The task is to find which of 16 crystals of space group R-3m reaches a Debye temperature of 324.6 K ±20.0 K. Candidates are run one by one with PBEsol in VASP.

Each candidate's mean nearest-neighbour distance, from earlier calculations:

| candidate | mean nearest-neighbour distance (Å) |
|---|---|
| Ga3InCd2O8 | 2.046 |
| Zr3Si3N8 | 1.970 |
| NaLaTe2 | 3.209 |
| HfTaC2 | 2.245 |
| BaSrF4 | 2.527 |
| Mg6SbAs3 | 2.676 |
| ZnGeN2 | 2.078 |
| ZrHf2B6 | 2.040 |
| Ti2NbB6 | 1.962 |
| NbMo2B6 | 1.948 |
| Sc2Al2InN5 | 2.148 |
| RbClF2 | 2.113 |
| ZrVN2 | 2.136 |
| Hf2TiB6 | 1.997 |
| Mg2Ni3B | 2.310 |
| K3Cu3P2 | 2.652 |

Going by past results for crystals of space group R-3m, those with a larger mean nearest-neighbour distance mostly show a lower Debye temperature, and the candidate is chosen accordingly.

I started with Ga3InCd2O8. Its Debye temperature comes out as 415.6 K. Since the value is too high, the next candidate is ZrVN2, whose mean nearest-neighbour distance is larger (2.136 Å). Result: 744.0 K. ZrVN2 breaks the rule of thumb and moves away from the target. The mean nearest-neighbour distance isn't everything. Since the value is too high, the next candidate is Mg6SbAs3, whose mean nearest-neighbour distance is larger (2.676 Å). Result: 336.8 K. So this one matches 324.6 K, and the search ends here.